Here we ask which of 10 crystals of space group R-3m comes within 0.03 eV of a band gap of 0.19 eV. Calculations with PBEsol in PySCF are run for one candidate after another. For the geometry, we relied on structures that had already been relaxed with PBE.

The following table gives the known mean atomic mass for every candidate.

| candidate | mean atomic mass (u) |
|---|---|
| AlP | 28.98 |
| AlAg | 67.43 |
| Li7Ag2N3 | 25.53 |
| SiGe3 | 61.49 |
| GeSn | 95.67 |
| Bi | 208.98 |
| Ge2SeS | 64.07 |
| K5BrCl4 | 41.72 |
| Pb2SeS | 131.36 |
| Sb | 121.76 |

Among crystals of space group R-3m, a higher mean atomic mass usually goes with a smaller band gap, according to earlier results. This helps us decide which candidate to try next. Starting with Ge2SeS, we find a band gap of 0.00 eV. The value lies below the target, so we turn to SiGe3, whose mean atomic mass of 61.49 u is lower. It comes out at 0.19 eV. This is the crystal that meets the target, found after two runs.